**Searching over share of Al replaced by Ga for a target density in Al4SbAs3 (Pmm2)**

The task is to find the share of Al replaced by Ga at which Al4SbAs3 (Pmm2) has a density of 5.4 g/cm³. A result within 0.1 g/cm³ counts. We use r2SCAN in GPAW. The answer must come from the settings we can actually run. Those are 0, 25, 50, 75 and 100 %, and only those.

Our starting point is 50 %. There the value is 4.6 g/cm³.

Too low. We need a second point to see which way the value moves. At 0 % it is 3.9 g/cm³.

The last step went the wrong way. So we go to the other side, to 100 %. It gives 5.4 g/cm³.

That meets the tolerance. No further runs are needed.

All runs are collected in the following table. They appear in the order in which they were done.

| share replaced (%) | density (g/cm³) |
|---|---|
| 50 | 4.6 |
| 0 | 3.9 |
| 100 | 5.4 |